Search among crystals that contain zinc for a target maximum zone-centre phonon frequency without LO shift

We have been working through 14 crystals that contain zinc to find one with a maximum zone-centre phonon frequency without LO shift of 601.5 cm⁻¹, within 10.0 cm⁻¹, by calculating the maximum zone-centre phonon frequency without LO shift of each candidate in turn with PBE in GPAW.

As a starting point, the volume per atom of each candidate, obtained in earlier calculations, is given in the table below.

```
candidate  structure  volume per atom (Å³)
MgZnCl4         Cmmm                  22.2
ZnSe          P6_422                  21.3
Mg2ZnO3        P-3m1                   9.8
Mg2ZnN2        P-3m1                  11.6
Li3Zn          Fm-3m                  16.5
Li2ZnAl      Heusler                  15.1
MnZnSO          P3m1                  16.8
ZnTe       rock salt                  23.9
ZnBeHgTe3       P3m1                  29.3
ZnHgS2        P6_3mc                  23.4
Zn2TeS          P3m1                  24.6
Ca3ZnF8         Cmmm                  13.2
LiZn           Fd-3m                  14.7
ZnCd3S4        P-43m                  24.3
```

Among crystals that contain zinc, a larger volume per atom has generally gone together with a lower maximum zone-centre phonon frequency without LO shift in earlier results, so the search was steered accordingly.

For ZnBeHgTe3, the first candidate, the maximum zone-centre phonon frequency without LO shift turned out to be 451.6 cm⁻¹.

Since the value lay below the target, the next candidate was MgZnCl4, which has a smaller volume per atom of 22.2 Å³, and its calculation returned 316.8 cm⁻¹.

The result for MgZnCl4 moved away from the target, contrary to the rule of thumb, so the volume per atom is evidently not all that counts. We continued the search from there. With the value below the target, we moved to Mg2ZnO3, whose volume per atom of 9.8 Å³ is smaller, and found 598.5 cm⁻¹.

That matches the target of 601.5 cm⁻¹, and the search was complete.